# Tuning the lattice parameter a of ZnSe (zinc blende) through the share of Zn replaced by Be

The aim of this part of the work was to locate the share of Zn replaced by Be for which the lattice parameter a of ZnSe (zinc blende) equals 5.1352 Å within a tolerance of 0.0300 Å. The calculations were carried out with PBEsol in VASP. Since runs are possible only at 0, 25, 50, 75 and 100 %, the answer is restricted to these values.

The first calculation, at 25 %, gives 5.5124 Å.

Being too high, this result called for a second run to establish the direction of change. At 75 %, we obtain 5.2649 Å.

Because the value moved towards the target but fell short, we went on to 100 %, where the calculation yields 5.1348 Å.

This is close enough to the target of 5.1352 Å to fall within the tolerance, which ended the search.